To find a crystal among 9 crystals that contain yttrium with an effective electron mass of 2.73 mₑ (within 0.07 mₑ), candidates were calculated one after another at the PBE level using SIESTA 5.4.2. Prior to these calculations, all structures were relaxed with PBEsol.

For each candidate, the table below gives the band gap obtained in earlier calculations.

```json
[
  {"candidate": "YSc2Ga2N5", "structure": "R3m", "band gap (eV)": 0.825},
  {"candidate": "YScSi2O7", "structure": "C2/c", "band gap (eV)": 4.473},
  {"candidate": "YAlO3", "structure": "R3", "band gap (eV)": 4.140},
  {"candidate": "YSc2AlN4", "structure": "I-4m2", "band gap (eV)": 0.368},
  {"candidate": "YSb5O12", "structure": "R-3m", "band gap (eV)": 3.054},
  {"candidate": "Y2AlGaP4", "structure": "Cm", "band gap (eV)": 0.870},
  {"candidate": "LaYNb2O8", "structure": "P2", "band gap (eV)": 3.322},
  {"candidate": "Y3Al5N8", "structure": "Cm", "band gap (eV)": 1.884},
  {"candidate": "La2YAlO6", "structure": "P4/mmm", "band gap (eV)": 1.804}
]
```

Since earlier results for crystals that contain yttrium show that a larger band gap mostly goes with a larger effective electron mass, the candidates are chosen with this in mind.

A first calculation for La2YAlO6 gives 0.66 mₑ.

The value lies below the target, and the next candidate, YScSi2O7, has a larger band gap of 4.473 eV. It yields 2.70 mₑ.

Since this lies within the tolerance, this crystal is the one that was looked for, and two runs were needed in all.